What pressure gives Pt (fcc) the volume per atom we want?

At which pressure does the volume per atom of Pt (fcc) reach 14.248 Å³, give or take 0.020 Å³? Calculations with LDA in GPAW can answer that. Results can be obtained for 0, 2.5, 5 and 10 GPa and nothing in between.

A first calculation at 5 GPa yields 14.467 Å³.
Physics gives a clear hint here, since pressure lowers the volume per atom. As the value so far is too high, the next step is 10 GPa, which yields 14.257 Å³.
This meets the target of 14.248 Å³ within the tolerance, so no further runs are needed. In all, the search took two runs.